The maximum zone-centre phonon frequency without LO shift of WMo3 (Cmmm) should come to 275 cm⁻¹, give or take 1 cm⁻¹. We vary the strain along [010] under uniaxial stress and compute the maximum zone-centre phonon frequency without LO shift with EAM in LAMMPS. The available settings are -4.5, -3, -1.5 and 0 %. No other settings can be run.

First run: −1.5 %, giving 277 cm⁻¹. This is too high. One run does not show which way to go, so we try −3 %. It gives 274 cm⁻¹. At −3 %, the value is 274 cm⁻¹, close enough to 275 cm⁻¹. Total: two runs.